Here the search runs over 10 crystals of space group Pmm2 that contain phosphorus. The aim is a minimum optical phonon frequency of 40 cm⁻¹, within 1 cm⁻¹, and each candidate is calculated separately with PBE in VASP. The following table gives, for each candidate, the bulk modulus obtained in earlier calculations.

```
candidate    bulk modulus (GPa)
GaInSbP                   50.45
Ga4SbAsP2                 62.56
Al4SbAsP2                 68.44
GaTlAsP                   52.89
AlInSbP                   53.76
ZnSnAsP                   58.97
InTlAsP                   46.96
AlTlAsP                   56.12
AlGaSbP                   59.78
AlGaIn2AsP3               65.26
```

Earlier results for crystals of space group Pmm2 that contain phosphorus show that those with a higher bulk modulus mostly have a higher minimum optical phonon frequency. This guides the choice of the next candidate.

First we calculate ZnSnAsP, which gives 66 cm⁻¹. This is too high, so the next candidate should have a lower bulk modulus: InTlAsP, with a bulk modulus of 46.96 GPa. It gives 40 cm⁻¹. Since the result is within the tolerance, the search has found its crystal.